The bulk modulus of InP (zinc blende) is to be brought to 111 GPa (tolerance 4 GPa) by varying the share of P replaced by N. Each run uses PET-MAD-S 1.6 in UPET. Settings that can be run are limited to 0, 25, 50, 75 and 100 %.

At 50 % the first run gives 91 GPa. Too low. One run does not show which way to go, so a second run at 25 %: 78 GPa. From a linear estimate through the last two points, the target lies at about 88 %. The nearest setting available is 100 %, which gives 138 GPa. A straight line through the last two runs reaches the target at about 66 %. Nearest available setting 75 %: 112 GPa. The run at 75 % gives 112 GPa, which meets the target. Runs made: four runs.